At which strain along [0001] under uniaxial stress does the transverse strain of KNbO3 (R3m) come to -0.16 %, within 0.03 %? This is answered with PBE in VASP. Values can be obtained at -2, -1, +1 and +2 %, but not in between.

A first run is made at +2 %. The result is -0.30 %.

The next run uses +1 % and gives -0.16 %. This choice follows from the last result, which was too low, and from the fact that a crystal that is stretched in one direction usually shrinks across it.

With this, the target is reached. Two runs were needed in total.